The exercise asked which of 16 crystals of three elements had a maximum atomic spin moment of 3.27 μB, within 0.10 μB. The maximum atomic spin moment was calculated with r2SCAN+D3(BJ) in VASP, one candidate at a time. Earlier calculations had given the mean nearest-neighbour distance for every candidate. These values are collected in the following table.

| candidate | structure | mean nearest-neighbour distance (Å) |
|---|---|---|
| ErAuSn | half-Heusler | 2.88 |
| CrGeTe3 | R-3 | 2.58 |
| VSn3Se8 | P-3m1 | 2.62 |
| MnC2O6 | P2_1/c | 1.35 |
| TiReS4 | P-3m1 | 2.40 |
| VPtTe4 | P2/m | 2.70 |
| CuSiO3 | Pmma | 1.68 |
| VP2S6 | R3 | 2.07 |
| CrSiTe3 | R-3 | 2.52 |
| Nd2TeO2 | P-3m1 | 2.50 |
| Ga2NiS4 | P-3m1 | 2.26 |
| Al2CuO4 | spinel | 1.91 |
| VI2Cl2 | Cmmm | 2.43 |
| CuGeO3 | Pmma | 1.79 |
| RbEuCl3 | cubic perovskite | 3.01 |
| CuSnO3 | Pmma | 2.01 |

The choice was guided by earlier results for crystals of three elements: among them, a larger mean nearest-neighbour distance mostly came with a larger maximum atomic spin moment.

1. For the first candidate, VP2S6, the calculation gave 1.39 μB.
2. Since the value was below the target, the search moved to a larger mean nearest-neighbour distance with CrGeTe3, at 2.58 Å, which gave 3.32 μB.

With the value inside the tolerance around the target of 3.27 μB, this crystal was the answer, found after two runs.